Searching crystals of three elements for a given minimum direct gap

Target: a minimum direct gap of 2.2 eV, within 0.1 eV. Candidates: 14 crystals of three elements. Method: PW91 in FLEUR, one calculation at a time. The geometries come from an earlier relaxation with PBE. Candidates and their known mean atomic mass:

| candidate | structure | mean atomic mass (u) |
|---|---|---|
| Sr2TiO4 | I4/mmm | 41.01 |
| YAlO3 | Pnma | 32.78 |
| Sr2HN | R-3m | 47.56 |
| AlAgTe2 | I-42d | 97.51 |
| HfTiC2 | R3m | 62.59 |
| Sc3GaN4 | P-43m | 32.58 |
| NaNbO2 | P6_3/mmc | 36.97 |
| KSbS2 | R-3m | 56.24 |
| LiAg3I4 | C2/m | 104.77 |
| ScInO3 | P6_3/mmc | 41.55 |
| Tl2PdCl4 | P4/mmm | 93.85 |
| MnPbSe2 | I4_1/amd | 105.02 |
| HfNiSi | half-Heusler | 88.42 |
| GaBP2 | P-4m2 | 35.62 |

Earlier results for crystals of three elements show a trend. Those with a higher mean atomic mass mostly have a smaller minimum direct gap. This guides the choice.

Sr2HN is calculated first. It gives 1.8 eV.

Too low. Next comes a crystal with a lower mean atomic mass, Sr2TiO4 (41.01 u). Result: 2.1 eV.

The tolerance is met, so this is the crystal we wanted.